Which of 9 films with (010) faces has an ionisation energy of 4.895 eV, within 0.100 eV? Candidates were calculated one after another with PBE0@PBE in GPAW. Prior to these calculations, all structures were relaxed with PBE.

For each candidate, the table below lists the band gap from earlier calculations.

```
candidate        crystal structure    film  band gap (eV)
MgZnCd2Te4(010)                 Cm   4.6 Å          3.624
BaGa2As2(010)               P2_1/c  20.2 Å          1.770
TaAlO4(010)                   Pbcn  17.1 Å          5.873
Na2Te(010)                    Pnma   7.2 Å          3.033
ZrO2(010)                   P2_1/c  10.5 Å          4.239
MgBe3O4(010)                    Cm   7.1 Å          6.289
LiInSe2(010)                Pna2_1   4.3 Å          3.862
Al3BP4(010)                     Cm   9.3 Å          2.878
GeSnO4(010)                 P2_1/c   4.7 Å          4.218
```

Earlier results for films with (010) faces show that those with a larger band gap mostly have a higher ionisation energy, and this trend guided the choice of candidates.

Starting with TaAlO4(010), we obtain an ionisation energy of 8.645 eV. With the value above the target, we turned to Al3BP4(010), whose band gap is smaller at 2.878 eV, giving 6.266 eV. Being too high, the value calls for a smaller band gap. For BaGa2As2(010), with 1.770 eV, the result is 4.851 eV. No other candidates were needed, because this crystal meets the target of 4.895 eV within the tolerance.